## Finding a chosen Debye temperature among crystals of space group I-4 that contain oxygen

The target is a Debye temperature of 278.53 K, within 10.00 K. There are 11 crystals of space group I-4 that contain oxygen to choose from. Candidates are calculated one by one, using PET-OMAD-S in UPET. We start from known values. Earlier calculations give the mean nearest-neighbour distance of all candidates, listed here.

| candidate | mean nearest-neighbour distance (Å) |
|---|---|
| BaWMoPbO8 | 1.932 |
| SnSiO4 | 1.686 |
| BAsO4 | 1.515 |
| AlPO4 | 1.572 |
| Ca2WSeO8 | 1.842 |
| SrW2PbO8 | 1.926 |
| BeSO4 | 1.504 |
| Zr2SiGeO8 | 1.789 |
| BaW2PbO8 | 1.938 |
| GaPO4 | 1.593 |
| LaYV2O8 | 1.836 |

Among crystals of space group I-4 that contain oxygen, a larger mean nearest-neighbour distance mostly goes with a lower Debye temperature. Earlier results show this. We use it to pick the next candidate.

The first calculation is for GaPO4. It gives a Debye temperature of 358.49 K. The result is above the target. A crystal with a larger mean nearest-neighbour distance is needed. SnSiO4 has a mean nearest-neighbour distance of 1.686 Å, and it gives 277.27 K. The search ends here. This crystal is the one sought.